A numerical search through crystals of the WC type for a wanted shear modulus

Aim: a crystal among 12 crystals of the WC type with a shear modulus of 54 GPa, within 5 GPa. Method: PET-OMat-S in UPET, one candidate at a time. From earlier calculations I already have the mean nearest-neighbour distance for every candidate:

| candidate | mean nearest-neighbour distance (Å) |
|---|---|
| NiPd | 2.629 |
| WSi | 2.533 |
| CoAg | 2.709 |
| NbP | 2.555 |
| InP | 2.815 |
| NiAg | 2.720 |
| WP | 2.466 |
| TaP | 2.543 |
| ZrHf | 3.160 |
| ErSc | 3.343 |
| TaAs | 2.633 |
| MoP | 2.459 |

For crystals of the WC type, earlier results show the mean nearest-neighbour distance and the shear modulus mostly moving in opposite directions: a larger mean nearest-neighbour distance, a lower shear modulus. I choose the candidates with this in mind.

Run 1: InP, with a shear modulus of 18 GPa.

The last value is too low. I continue with NiPd, whose mean nearest-neighbour distance of 2.629 Å is smaller, and get 55 GPa.

The result is close enough to 54 GPa, so this crystal is my answer.